The aim is to find, among 11 crystals that contain cadmium, one with a band gap of 0.9 eV, within 0.1 eV. We calculate the band gap for one candidate at a time with HSE06 in the unnamed code. From earlier calculations, the candidates have the following values of mean nearest-neighbour distance:

```
candidate,mean nearest-neighbour distance (Å)
Al2GaCd3Bi3Te3 (Cm),2.733
CdCu2GeTe4 (I-42m),2.628
CdSe (rock salt),2.843
CdPbS2 (C2/m),2.709
Mg2Cd3Te3Se2 (Cm),2.687
Mg2CdHg2Te5 (Imm2),2.815
CdPt (P4/mmm),2.848
CdS (rock salt),2.727
Mg2ZnCdSe4 (I-42m),2.525
Mg2ZnCd2S5 (Imm2),2.446
HgCdSe2 (Cm),2.664
```

Earlier results for crystals that contain cadmium show that those with a larger mean nearest-neighbour distance mostly have a smaller band gap. This helps decide which candidate to try next. A first calculation for Mg2CdHg2Te5 gives a band gap of 1.4 eV. Too high. We move to a larger mean nearest-neighbour distance and try CdPt (2.848 Å), which gives 0.0 eV. From the last two results, a straight line suggests a mean nearest-neighbour distance of roughly 2.827 Å. We try CdSe (2.843 Å), the nearest remaining, and get 0.3 eV. After three runs, the search ends without a match. Going by the results so far and the rule behind the search, the crystal we want should have a mean nearest-neighbour distance between 2.815 Å and 2.843 Å, but none of the untried candidates falls in that range. The nearest result was Mg2CdHg2Te5's, at 1.4 eV.